## Finding the strain along [001] under uniaxial stress that gives SiGeO4 (P2_1/c) the wanted band gap

Using VASP with PBEsol, I searched for the strain along [001] under uniaxial stress at which the band gap of SiGeO4 (P2_1/c) comes to 2.917 eV, within 0.008 eV. The runs are limited to the following settings: -1.5, -0.75, 0, +0.75 and +1.5 %.

Starting at 0 % gives 2.980 eV. The value is above the target, but one run says nothing about the slope. A second run at -1.5 % gives 3.069 eV. A linear estimate gives about +1.06 %. The closest available setting is +0.75 %, with 2.950 eV. Drawing a straight line through the last two results puts the target near +1.37 %. I ran the nearest setting, +1.5 %, and got 2.918 eV. Close enough to the target of 2.917 eV. Done after four runs.

The table below lists every run so far, oldest first.

```
strain (%)  band gap (eV)
0                   2.980
-1.5                3.069
0.75                2.950
1.5                 2.918
```